## Candidates from crystals of space group F-43m that contain oxygen for a required band gap

Which of 16 crystals of space group F-43m that contain oxygen has a band gap of 2.4 eV, within 0.2 eV? The band gap is calculated with LDA in GPAW, one candidate at a time. Before these runs the structures were relaxed with a different method, PBEsol. The table gives the mean atomic mass of every candidate, already known before the search.

| candidate | mean atomic mass (u) |
|---|---|
| KLaZrNbO6 | 45.81 |
| Mg4SiSnO8 | 26.57 |
| MgZnAl4O8 | 23.26 |
| SrCaHfSnO6 | 52.09 |
| KLaHfNbO6 | 54.54 |
| Ga4CdSnO8 | 45.57 |
| SiGeO4 | 27.45 |
| CaHfSnPbO6 | 64.05 |
| CsRbW4O12 | 63.65 |
| ZnGa4CdO8 | 41.76 |
| CaMgAl4O8 | 21.45 |
| BaCaHfSnO6 | 57.06 |
| MgAl4CdO8 | 26.62 |
| TiGeO4 | 30.75 |
| MgAl4HgO8 | 32.92 |
| GeSnO4 | 42.56 |

Past results for crystals of space group F-43m that contain oxygen: where the mean atomic mass is higher, the band gap is mostly smaller. Choosing candidates on that basis.

The first crystal calculated is SiGeO4, giving 4.2 eV. Result above target. Next candidate GeSnO4, whose mean atomic mass of 42.56 u is higher. It gives 1.8 eV. The last two results, joined by a straight line, meet the target at a mean atomic mass of about 38.78 u. Of the remaining crystals, ZnGa4CdO8 (41.76 u) is closest. It gives 2.0 eV. That is below the target. Moved to a lower mean atomic mass with MgAl4HgO8, at 32.92 u. Result: 2.5 eV. Match found: this is the crystal that was looked for. Search closed.